The search covers 8 crystals that contain oxygen. Target: a minimum direct gap of 5.02 eV, within 0.04 eV. Each run is one DD-r2SCANH+SOC calculation in the unnamed code for one candidate. The crystal structures were relaxed beforehand with HSE06. Each candidate has a known mean atomic mass, as follows:

| candidate | structure | mean atomic mass (u) |
|---|---|---|
| Sr3MgO4 | Pm-3m | 44 |
| LaCuO2 | R-3m | 59 |
| Sr3CdO4 | Pm-3m | 55 |
| Zn2GeSnO6 | R3 | 42 |
| HfZn2SnO6 | R3 | 52 |
| Zn2SiSnO6 | R3 | 37 |
| TiZn2SnO6 | R3 | 39 |
| BaSr3O4 | Pm-3m | 58 |

Among crystals that contain oxygen, earlier results link mean atomic mass and minimum direct gap: those with a higher mean atomic mass mostly have a smaller minimum direct gap. This helps us pick.

For TiZn2SnO6, the first candidate, the minimum direct gap is 5.31 eV.

Too high. We move to a higher mean atomic mass and pick Sr3MgO4, whose mean atomic mass is 44 u. This gives 4.94 eV.

A straight line through the last two results reaches the target at a mean atomic mass near 43 u. The closest candidate still left is Zn2GeSnO6 (42 u), which gives 5.04 eV.

This crystal meets the target of 5.02 eV. The search ends after three runs.